Let's find which thickness of a film with (110) faces brings the minimum direct gap of HgSe (zinc blende) to 0.96 eV, within 0.04 eV. The calculations use r2SCAN in GPAW 26.7.0. We can only run the calculation at a fixed set of settings, namely 4.3, 6.5, 8.7 and 10.9 Å.

Our first setting is 10.9 Å, and it gives 0.59 eV.

So the opening run was at the edge of the range, and it gave too low a value. There is no room to go further out, which means every remaining candidate is on one side. We take 6.5 Å next and get 0.96 eV. This result is within the tolerance, which ends the search.